# Screening crystals that contain indium for a target mean nearest-neighbour distance

This search examines 13 crystals that contain indium for a mean nearest-neighbour distance of 2.64 Å, with a tolerance of 0.04 Å. Each candidate is calculated individually with PBEsol, using VASP 6.6.1. Known values of the mean atomic mass are listed for each candidate in the table below.

```
candidate          structure  mean atomic mass (u)
SrIn2Pt                 Cmcm                   128
Ga2In2As3N                Pm                    76
InSnTe2               P4/mmm                   122
AlIn4BN6                P3m1                    48
GaIn3Te3Se                Cm                   109
AlGaIn2Se6                Cm                    80
InPbSe2               P4/mmm                   120
AlIn5B2P8                 Pm                    54
InCdGe          half-Heusler                   100
InAs             zinc blende                    95
LaInCu2Te2O2            P4mm                    84
Al3InCu2Au2Te8            C2                   109
AlIn7O12                  P1                    51
```

In earlier results for crystals that contain indium, the crystals with a higher mean atomic mass mostly also have a larger mean nearest-neighbour distance. The search makes use of this.

The first candidate is AlGaIn2Se6, with a calculated mean nearest-neighbour distance of 2.52 Å. This is too low, so a crystal with a higher mean atomic mass is taken next. The choice is LaInCu2Te2O2, with a mean atomic mass of 84 u, and it gives 2.44 Å. With LaInCu2Te2O2, the result moves in the opposite direction to that suggested by the rule of thumb. The mean atomic mass is clearly not all that counts, and the search continues with the remaining candidates. Since the result is too low, the search moves to a higher mean atomic mass. The candidate InCdGe, whose mean atomic mass is 100 u, gives 2.88 Å. A linear estimate from the last two results places the target near a mean atomic mass of 91 u. The nearest remaining candidate is InAs, with 95 u, which yields 2.64 Å. The search among the crystals is therefore complete, with this crystal meeting the target of 2.64 Å.